**Finding the biaxial strain in the (0001) plane at which Ni2TeS (R3m) has the wanted mean nearest-neighbour distance**

The question for Ni2TeS (R3m) is at which biaxial strain in the (0001) plane its mean nearest-neighbour distance reaches 2.2655 Å, within 0.0010 Å. We answer it with LDA calculations in CP2K. We can run the calculation at -3.6, -2.4, -1.2 and 0 %, but not at settings between these values.

Our first calculation was done at 0 %. It gives 2.2886 Å.
Our current value was too high. Physics helps here: stretching a crystal usually moves its atoms apart. That fixes the side of the next setting, -1.2 %, and the run there gave 2.2777 Å.
A straight line through the last two runs reaches the target at about -2.5 %. The nearest setting available is -2.4 %, and it gives 2.2687 Å.
The change went the right way but fell short. Moving on to -3.6 % gives 2.2620 Å.
The target of 2.2655 Å lies between the results for -3.6 % and -2.4 %, which are neighbouring settings, but neither result falls within the tolerance. The closest is -2.4 %, at 2.2687 Å. A straight line between the two results reaches the target at about -3.0 %.

The table below lists all runs described above, in the order in which they were made.

| strain (%) | mean nearest-neighbour distance (Å) |
|---|---|
| 0 | 2.2886 |
| -1.2 | 2.2777 |
| -2.4 | 2.2687 |
| -3.6 | 2.2620 |